Among 15 crystals of space group I-4m2, one with a minimum direct gap of 0.9 eV, within 0.1 eV, was sought by calculating candidates in sequence with Quantum ESPRESSO 7.5 and PBEsol.

I list below the volume per atom of the candidates, as known from earlier calculations.

\begin{tabular}{lr}
\hline
candidate & volume per atom (Å³) \\
\hline
Mg3Hg2Te5 & 33.927 \\
Mg3Be2Se4S & 21.384 \\
ZrSiO4 & 11.389 \\
Mg2Cd3TeS4 & 25.511 \\
Al2GaSbAs2 & 24.787 \\
Mg2HgTe2Se & 31.207 \\
Hg3Pb2Te5 & 38.993 \\
HfBN2Cl & 13.347 \\
Cd2HgS3 & 25.032 \\
Y2GeS4 & 22.775 \\
Al2Ga2InP5 & 21.212 \\
TiSi2SnO8 & 10.150 \\
Mg3Hg2Se5 & 27.236 \\
Mg2CdS3 & 23.256 \\
Al2GaN3 & 10.788 \\
\hline
\end{tabular}

For crystals of space group I-4m2, earlier results indicate that the minimum direct gap is mostly smaller where the volume per atom is larger. I chose the candidates accordingly.

A first calculation for Mg3Be2Se4S gave 2.6 eV.

The value was too high. Mg3Hg2Te5 has a larger volume per atom (33.927 Å³) and gave 0.7 eV.

I estimated the required volume per atom at about 32.607 Å³ with a straight line through the last two points. Mg2HgTe2Se, at 31.207 Å³, was the closest match left and gave 0.7 eV.

As the result was below the target, the next candidate needed a smaller volume per atom. Mg3Hg2Se5, with 27.236 Å³, gave 0.5 eV.

Mg3Hg2Se5 did not follow the expected trend, and its result lies further from the target. Factors other than the volume per atom evidently play a part. With the result too low, a smaller volume per atom was called for, and Al2GaSbAs2 (24.787 Å³) came next, giving 0.9 eV.

That places the crystal within the tolerance, and the search among the candidates ended there.